This section looks for an effective electron mass of 0.372 mₑ, within 0.010 mₑ, among 11 crystals that contain germanium. We compute the effective electron mass of each candidate separately, with PBEsol in the unnamed code. The following table lists the minimum direct gap of the candidates. All values come from earlier calculations.

| candidate | minimum direct gap (eV) |
|---|---|
| Zr2GeSnO8 (I-4) | 3.60 |
| Sc2GeSnO7 (Cm) | 3.60 |
| Be2GeSnAs4 (I-4) | 0.83 |
| Rb2Ag2SiGeO6 (C2) | 1.54 |
| Ge2PbTe2Se (P1) | 0.58 |
| GeF2 (Pnma) | 3.95 |
| Hf2GeO6 (Immm) | 1.08 |
| Si7Ge5 (P3m1) | 0.82 |
| ZrGeO4 (C2/m) | 3.76 |
| Si4GeC5 (R3m) | 2.58 |
| Si2Ge3SnN8 (Pm) | 2.23 |

Earlier results for crystals that contain germanium show that those with a larger minimum direct gap mostly have a larger effective electron mass. This guides the choice of candidate.

The first candidate is Si7Ge5. Its effective electron mass comes out at 0.266 mₑ. Too low. The next candidate should have a larger minimum direct gap. Hf2GeO6, at 1.08 eV, gives 0.502 mₑ. From the last two results, a linear estimate gives a minimum direct gap of about 0.94 eV. Among the remaining crystals, Be2GeSnAs4 is nearest, at 0.83 eV. The calculation gives 0.293 mₑ. The target was 0.372 mₑ. By the data and the search rule, the wanted minimum direct gap lies between 0.83 eV and 1.08 eV. None of the remaining candidates lies in this range. The closest was Be2GeSnAs4, at 0.293 mₑ. So the search found no crystal.